The aim is to set the biaxial strain in the (110) plane so that CoSi (P2_13) reaches a volume per atom of 10.81 Å³, to within 0.04 Å³. Calculations with r2SCAN in VASP 6.6.1 are used for this. Bear in mind that the runs are limited to -3, -1.5, 0, +1.5 and +3 %.

Run one, at 0 %, returns 10.53 Å³.
The result so far is too low. Physics gives a guide here: stretching a crystal usually gives it more volume. Following it, we choose +3 % and obtain 10.94 Å³.
From the last two runs, a linear estimate gives roughly +2.0 %. The closest setting we can use is +1.5 %. There the value is 10.73 Å³.
Here no setting is good enough. The target, 10.81 Å³, lies between the results for +1.5 % and +3 %, which are neighbours. Both are outside the tolerance. Of the two, +1.5 % comes closest with 10.73 Å³. Interpolating linearly, the target would be reached at about +2.1 %.